Locating a crystal of specified density among crystals of space group Pmm2

The 15 crystals of space group Pmm2 considered here are calculated one at a time with r2SCAN in VASP 6.6.1, until one gives a density of 3.72 g/cm³ within 0.30 g/cm³.

The candidates and their known mean atomic masses are listed here.

| candidate | mean atomic mass (u) |
|---|---|
| TaNb3N4 | 64 |
| HfTiMo2N4 | 59 |
| CsRb3Na2O6 | 44 |
| ZrTi6TaSi8 | 49 |
| HfTiV2Mo8 | 91 |
| TaSiC2 | 58 |
| Nb4C3N | 53 |
| Ba2HgGeO5 | 70 |
| Ca2TiSnO6 | 34 |
| TaNbW2C2N2 | 87 |
| Al2SbAs | 63 |
| Al4Ni2PtIr | 77 |
| TiNbW2C4 | 70 |
| TaWMo2As2P2 | 96 |
| ZrSnPb2O6 | 72 |

Within crystals of space group Pmm2, earlier work shows that a higher density is mostly found together with a higher mean atomic mass, and candidates are chosen accordingly.

TaSiC2 is taken first. Its density is 8.35 g/cm³. The result exceeds the target. The next candidate is therefore CsRb3Na2O6, whose mean atomic mass is lower at 44 u, and it yields 3.58 g/cm³. The target is met by CsRb3Na2O6, at 3.58 g/cm³, after two runs.